# Finding a target maximum gap near the Fermi level among point defects in crystals that contain germanium

The goal is a maximum gap near the Fermi level of 1.43 eV, within 0.09 eV. The candidates are 8 point defects in crystals that contain germanium. We calculate them one after the other with r2SCAN+SOC, using the unnamed plane-wave code. Earlier calculations give the distance to the site's neighbours of each candidate. The table lists them.

| candidate | crystal structure | defect | mean distance to neighbours (Å) |
|---|---|---|---|
| CaGe2O5 | P-1 | 5% Se | 2.351 |
| ZnGeP2 | I-42d | Ga-doped, cell of 40 atoms | 2.370 |
| Zn2GeSnN4 | Pc | Ga-doped, cell of 32 atoms | 1.935 |
| MgGeP2 | I-42d | Si-doped, cell of 40 atoms | 2.257 |
| ZnGeAs2 | I-42d | Te-doped, cell of 32 atoms | 2.679 |
| Cu2HgGeS4 | Pmn2_1 | In-doped, cell of 32 atoms | 2.456 |
| ZnGeO3 | R3c | Si-doped, cell of 40 atoms | 1.828 |
| CdCu2GeS4 | Pmn2_1 | Ga-doped, cell of 32 atoms | 2.279 |

For point defects in crystals that contain germanium, earlier results show that a larger distance to the site's neighbours mostly goes with a smaller maximum gap near the Fermi level. We use this to pick the next candidate.

The search begins with CaGe2O5 with 5% Se, which gives 2.80 eV. The result is too high, so we go to a larger distance to the site's neighbours. The next candidate is Te-doped ZnGeAs2 (distance to the site's neighbours 2.679 Å). We get 0.38 eV. A linear estimate from the last two results gives a distance to the site's neighbours of about 2.537 Å. Among the crystals left, In-doped Cu2HgGeS4 is nearest, at 2.456 Å. It gives 0.39 eV. The result is too low. Next comes a crystal with a smaller distance to the site's neighbours. We take Ga-doped ZnGeP2 (2.370 Å) and get 1.41 eV. This value is close enough to 1.43 eV. We have found our crystal.